A crystal with a volume per atom of 12.8 Å³ (tolerance 0.9 Å³) is sought among 10 crystals that contain magnesium. Each candidate is calculated in turn, using PET-OMat-S in UPET 0.3.1.

Candidates and their mean atomic masses, known in advance:

| candidate | structure | mean atomic mass (u) |
|---|---|---|
| Mg3Pd5 | Pbam | 75.6 |
| MgSnO3 | R32 | 38.2 |
| MgZn3Si4N8 | P1 | 27.8 |
| Li2Mg2BiAs | P2_1/m | 57.7 |
| Mg3Zn5Se7S | Pm | 61.5 |
| MgZnCd2Te4 | Cm | 103.1 |
| LiMgPdSn | P4_222 | 64.1 |
| Mg2PtSn | P6_3/mmc | 90.6 |
| MgZn2Cd3Te6 | P3m1 | 104.8 |
| Li3Mg | P6_3/mmc | 11.3 |

The selection was guided by earlier results for crystals that contain magnesium, according to which those with a higher mean atomic mass mostly have a larger volume per atom.

Starting with MgZn3Si4N8, a volume per atom of 10.6 Å³ is obtained. To raise the value, MgSnO3 is calculated (mean atomic mass 38.2 u, higher): 11.7 Å³. By the linear estimate, the mean atomic mass should be about 48.6 u. Nearest among the remaining crystals: Li2Mg2BiAs, 57.7 u, giving 20.4 Å³. Search closed without a match. From the results so far and the rule used to guide the search, the wanted crystal is expected to have a mean atomic mass between 38.2 u and 57.7 u, but none of the untried candidates falls in that range. The closest result was obtained for MgSnO3, at 11.7 Å³. Runs made: three runs.